**How the pressure sets the lattice parameter c of Ta2O5 (I4/mmm)**

This section asks which pressure gives Ta2O5 (I4/mmm) a lattice parameter c of 9.35 Å, within 0.02 Å. Each run is a MACE-MPA-0 calculation in MACE. The calculations are limited to a fixed set of settings, namely 0, 2.5, 5 and 7.5 GPa.

We start at 0 GPa, which gives 9.45 Å. It is well established that pressure usually shortens the lattice parameters. With the current value too high, the sensible next choice is 5 GPa, and it yields 9.22 Å. From a linear estimate based on the last two runs, the target lies at about 2.2 GPa. Running at 2.5 GPa, the nearest available setting, yields 9.35 Å. At 2.5 GPa the result of 9.35 Å is close enough to 9.35 Å, so we stop here after three runs.